The aim is to identify which of 8 films that contain tantalum has an electron affinity of 3.94 eV, within 0.04 eV. The electron affinity is calculated for one candidate at a time with revTPSS in VASP 6.6.1. These calculations start from structures relaxed with a different method, PBEsol. For each candidate, the band gap has been obtained in earlier calculations. These values are listed here.

```
candidate	crystal structure	film	band gap (eV)
Ta3In3Te4O8(001)	–	8 Å, Te at the surface	0.248
MgTa2O6(100)	P4_2/mnm	9.5 Å	3.452
Ta3In3Se4O8(001)	–	8 Å, Se at the surface	0.504
YTaO4(010)	P2_1/c	4.9 Å	4.540
Ta2O5(010)	Pmmn	19.5 Å	1.007
TaAlO4(100)	C2/m	11.6 Å	4.059
TaNbO5(100)	Pmn2_1	7.7 Å	2.543
TaInO4(001)	–	8 Å, O at the surface	2.804
```

For films that contain tantalum, earlier results indicate that the electron affinity is mostly smaller where the band gap is larger. The candidates are chosen on this basis.

The search begins with Ta2O5(010), giving 4.59 eV.

Since the value was above the target, TaInO4(001) was tried next, with a larger band gap of 2.804 eV. The result was 3.77 eV.

Joining the last two results by a straight line, the target corresponds to a band gap of approximately 2.431 eV. The calculation for TaNbO5(100), the nearest remaining candidate at 2.543 eV, gave 3.95 eV.

This is within the tolerance of the target, so this crystal is the one sought, and the search was ended after three runs.